The goal is a minimum direct gap of 1.45 eV, within 0.09 eV, and the candidates are 13 crystals of two elements. Calculations with r2SCAN in VASP are done for one candidate at a time. The crystal structures had been relaxed with PBEsol before these calculations were run.

Below is a table of the candidates and their known mean atomic mass.

| candidate | mean atomic mass (u) |
|---|---|
| SnO2 (P2_1) | 50.24 |
| SnS2 (Fd-3m) | 60.94 |
| GaN (zinc blende) | 41.87 |
| SiSn (P3m1) | 73.40 |
| YN (rock salt) | 51.46 |
| CuCl (wurtzite) | 49.50 |
| MgO (R-3m) | 20.15 |
| GaP (Pa-3) | 50.35 |
| SiGe7 (C2/m) | 67.06 |
| Li3P (P6_3/mmc) | 12.95 |
| InSe (Pnnm) | 96.90 |
| B6O (R-3m) | 11.55 |
| ZnO (P4_2/mnm) | 40.69 |

The selection is guided by a trend seen in earlier results for crystals of two elements: a higher mean atomic mass mostly comes with a smaller minimum direct gap.

The first candidate is B6O, and its minimum direct gap comes out at 2.14 eV.

This is too high, so the next candidate has a higher mean atomic mass: MgO, whose mean atomic mass is 20.15 u. It gives 4.90 eV.

Against expectation, MgO lies further from the target. The mean atomic mass alone does not decide the outcome, so the search goes on. Since the value is too high, the next choice is InSe, with a higher mean atomic mass of 96.90 u. The result is 1.49 eV.

The result lies within the tolerance, which makes this the crystal the search set out to find.